Using the unnamed code at the PBE level, we search for the strain along [1-100] under uniaxial stress at which MgB2 (P6/mmm) attains a minimum optical phonon frequency of 323.8 cm⁻¹, to within 1.0 cm⁻¹. Runs are available exclusively at 0, +1.5, +3 and +4.5 %, and no intermediate settings were examined.

Starting at 0 %, we obtain 333.0 cm⁻¹. With the extreme setting yielding an excessive value in the first run, the remaining candidates all lie on a single side. The subsequent calculation at +1.5 % returns 323.7 cm⁻¹. The result agrees with 323.8 cm⁻¹ to within the tolerance, so the search ends here, after two runs in total.